Which crystal to pick among crystals that contain zinc for a target minimum direct gap

Among 13 crystals that contain zinc, the task is to find one with a minimum direct gap of 1.51 eV, within 0.10 eV. Candidates were run with mBJ in VASP, one by one. Be aware that the structures were not relaxed with the same method. The relaxation was done earlier with PBEsol.

The table below gives the mean atomic mass of each candidate, which is known beforehand.

| candidate | structure | mean atomic mass (u) |
|---|---|---|
| Mg2ZnO3 | I4/mmm | 27.00 |
| Zn5TeSe3S | Imm2 | 72.35 |
| Mg2Zn3S5 | R3m | 40.51 |
| Zn3HgTe4 | Cm | 113.39 |
| Ti4Zn3SnO12 | Im-3 | 34.92 |
| Zn3Te2Se | I-4m2 | 88.39 |
| MgZn2S3 | P3m1 | 41.87 |
| MgZn2SeS2 | P3m1 | 49.69 |
| ZnS | wurtzite | 48.72 |
| Mg3ZnO4 | R-3m | 25.29 |
| MgZnIn4O8 | F-43m | 48.35 |
| Mg5ZnS6 | Cmmm | 31.61 |
| Ba2ZnWO6 | Fm-3m | 61.99 |

Earlier results for crystals that contain zinc show that those with a higher mean atomic mass mostly have a smaller minimum direct gap. This guides the choice of the next candidate.

The first candidate is Mg2ZnO3, whose minimum direct gap comes out at 5.55 eV. That is too high, so a crystal with a higher mean atomic mass comes next: Zn3HgTe4, with a mean atomic mass of 113.39 u. It gives 1.53 eV. The search is finished: this is the crystal that was sought, found after two runs.